This search covers 16 crystals of space group P3m1 that contain iridium. The target density of states near the Fermi level is 0.895 states/eV per atom, with a tolerance of 0.040 states/eV per atom. One candidate at a time is calculated with PBEsol, using VASP.

For each candidate, earlier calculations provide the volume per atom. The table collects these values.

| candidate | volume per atom (Å³) |
|---|---|
| NiIr2Ru | 13.139 |
| Al2CuIr | 14.087 |
| Al3CuIr | 15.195 |
| CoIrMo2 | 13.877 |
| FeNi2Ir3 | 12.425 |
| Al3CoNiIr | 12.265 |
| CuAgRhIr | 14.008 |
| NiPtIr2 | 13.582 |
| NiPd2IrSi2 | 13.774 |
| Al3Pt4Ir | 14.554 |
| AlCuIr | 13.430 |
| NiIr2Mo2Si4 | 15.203 |
| CuIrSbAs | 17.901 |
| Ni2AgIr3 | 13.481 |
| AlPtIr | 14.239 |
| Al4Ni3Cu2Ir | 13.548 |

Within crystals of space group P3m1 that contain iridium, crystals with a larger volume per atom mostly show a lower density of states near the Fermi level. This comes from earlier results. It guides which candidate we try. We start with NiIr2Mo2Si4. The calculation gives 0.473 states/eV per atom. The result is too low. The search moves to a smaller volume per atom. The next candidate is CoIrMo2, at 13.877 Å³. It yields 0.964 states/eV per atom. A linear estimate from the last two results points to a volume per atom of about 14.063 Å³. The closest remaining candidate is Al2CuIr, with 14.087 Å³. Its result is 0.402 states/eV per atom. The value lies below the target. So the next candidate should have a smaller volume per atom. We take CuAgRhIr, whose volume per atom is 14.008 Å³. The result is 0.916 states/eV per atom. This is within the tolerance of the target. This crystal is the one we were looking for.